The question for this entry: which of 12 crystals that contain tantalum has a formation energy of −0.27 eV/atom, within 0.04 eV/atom? We calculate the formation energy with r2SCAN in GPAW, one candidate at a time. From earlier calculations we already know the volume per atom of every candidate. Here they are:

| candidate | structure | volume per atom (Å³) |
|---|---|---|
| HfTa2C3 | P-3m1 | 11.55 |
| TaNbRe2 | C2/m | 16.16 |
| Ta3As5 | P4/mmm | 17.03 |
| TaCo6W | P-6m2 | 11.49 |
| Ta3Al3C5 | P6_3/mmc | 11.13 |
| TaWMo2As4 | Pmm2 | 16.50 |
| TaNbVC3 | P3m1 | 10.48 |
| Ta3Al5 | Pmmm | 16.15 |
| TaSn2BiO6 | Fm-3m | 15.37 |
| Ta6C5 | C2/m | 12.00 |
| TaIr2 | P6_422 | 15.63 |
| Ta5Nb | R-3m | 18.60 |

For crystals that contain tantalum, earlier results show a formation energy that is mostly higher where the volume per atom is larger. We let this guide which candidate to try.

1. The first candidate is TaSn2BiO6. Its formation energy comes out as −1.55 eV/atom.
2. The result is below the target. We move to a larger volume per atom and pick Ta3As5 (17.03 Å³), which gives 0.06 eV/atom.
3. Drawing a straight line through the last two points, we expect the target near a volume per atom of 16.69 Å³. So we take TaWMo2As4 (16.50 Å³) and get −0.27 eV/atom.

That meets the target of −0.27 eV/atom within the tolerance, and the search stops here.